Searching films that contain hafnium for a target density of states near the Fermi level

Which of 16 films that contain hafnium reaches a density of states near the Fermi level of 1.09 states/eV per atom, within 0.05 states/eV per atom? We answer by computing candidates in turn with PBEsol in GPAW. The following table lists the mean nearest-neighbour distance of every candidate from earlier calculations.

| candidate | crystal structure | film | mean nearest-neighbour distance (Å) |
|---|---|---|---|
| HfNiSiGe(010) | P2_1/m | 3.7 Å | 2.38 |
| Hf3Sn3Se2O10(010) | – | 10 Å, Se at the surface | 2.11 |
| HfC(001) | rock salt | 11.5 Å | 2.27 |
| HfCu2P2(0001) | P-3m1 | 6.1 Å | 2.29 |
| Zr2Hf2ZnAg(110) | – | 9 Å, Ag at the surface | 2.84 |
| HfTi3(0001) | P6_3/mmc | 4.7 Å | 2.66 |
| HfVSi(100) | P4/nmm | 5.4 Å | 2.55 |
| Hf4TiC5(100) | C2/m | 18.6 Å | 2.20 |
| HfW(110) | CsCl type | 9.3 Å | 2.76 |
| HfTa2C3(001) | I4/mmm | 20.2 Å | 2.20 |
| Hf2Si3Ge(100) | C2 | 6.6 Å | 2.64 |
| Hf3Si2(100) | P4/mbm | 7.0 Å | 2.60 |
| HfWC(11-20) | P3m1 | 7.7 Å | 2.10 |
| Hf2TiC3(10-10) | P-3m1 | 8.3 Å | 2.13 |
| HfTa2Si4Ge2(001) | C222 | 6.7 Å | 2.64 |
| Hf2S(10-10) | P6_3/mmc | 5.8 Å | 2.52 |

Earlier results for films that contain hafnium show that a larger mean nearest-neighbour distance mostly goes with a higher density of states near the Fermi level. This trend guides the choice of candidates. Our first candidate, HfNiSiGe(010), yields 0.77 states/eV per atom. Since the value is below the target, we try HfVSi(100), with a larger mean nearest-neighbour distance of 2.55 Å. This gives 1.03 states/eV per atom. By a linear estimate, the target corresponds to a mean nearest-neighbour distance of about 2.59 Å. Hf3Si2(100), at 2.60 Å, is the nearest remaining choice. It yields 1.07 states/eV per atom. The search is complete after three runs, as this crystal meets the target within the tolerance.